Search over strain along the line at right angles to a shortest lattice vector under uniaxial stress for a target minimum direct gap in WMoTe4 (single layer)

The target is a minimum direct gap of 1.13 eV for WMoTe4 (single layer), with a tolerance of 0.01 eV. We vary the strain along the line at right angles to a shortest lattice vector under uniaxial stress and compute each setting with PBE in VASP. We first relax all structures with PBEsol and then run the calculations on them. Runs are possible only at -1.5, -0.75, 0, +0.75 and +1.5 %, and the search therefore stays within this set.

The first run, at 0 %, gives 1.18 eV. The result exceeds the target. We test +0.75 % to learn which way the value moves and get 1.15 eV. A straight line through the last two runs reaches the target at about +1.25 %. The nearest available setting is +1.5 %, and it gives 1.13 eV. The result meets the target of 1.13 eV within the tolerance, so the search stops here.